Search over biaxial strain in its plane for a target film height in CdSnS3 (single layer)

This search fixes the biaxial strain in its plane for which CdSnS3 (single layer) reaches a film height of 6.07 Å, give or take 0.01 Å. Calculations: PET-OMAD-S, UPET 0.3.1. The only settings we can calculate are -0.75, 0, +0.75 and +1.5 %.

We begin with 0 %, which yields 6.12 Å. The result lies above the target. To find out which way to go, we run at +0.75 % and get 6.08 Å. The value is close enough to 6.07 Å, so the search closes after two runs.